**Screening crystals that contain boron for a target minimum direct gap**

The aim is to find which of 12 crystals that contain boron has a minimum direct gap of 3.9 eV, within 0.1 eV. The minimum direct gap is calculated with PBEsol in VASP, one candidate at a time.

Earlier calculations provide the mean nearest-neighbour distance for every candidate. These values are collected in the following table.

| candidate | structure | mean nearest-neighbour distance (Å) |
|---|---|---|
| GaIn2B3N6 | Cm | 1.722 |
| B4PN3 | Amm2 | 1.629 |
| Al3BAs4 | R3m | 2.313 |
| MgSnB2O6 | R-3 | 1.524 |
| B2SbAs | P3m1 | 2.121 |
| Ca3LiMgB3N6 | R-3m | 1.719 |
| B3PN2 | I-4m2 | 1.669 |
| B6As | R-3m | 1.782 |
| LaBO3 | Pnma | 1.586 |
| GeB12C2 | Cm | 1.655 |
| B2SbP | P3m1 | 2.035 |
| LuScB2S6 | R-3 | 1.974 |

Among crystals that contain boron, a larger mean nearest-neighbour distance has mostly gone together with a smaller minimum direct gap in earlier results, and the search uses this as a guide.

Starting with LuScB2S6, we obtain 2.0 eV.

As the result falls short of the target, we turn to a crystal with a smaller mean nearest-neighbour distance, namely B4PN3 (1.629 Å), which yields 0.2 eV.

The result for B4PN3 went in the opposite direction to what the rule of thumb suggests, so the mean nearest-neighbour distance is not the whole story. We go on with the search. Since the last result is too low, MgSnB2O6 is chosen next for its smaller mean nearest-neighbour distance of 1.524 Å. The calculation gives 3.9 eV.

This crystal meets the requirement, and the search is complete after three runs.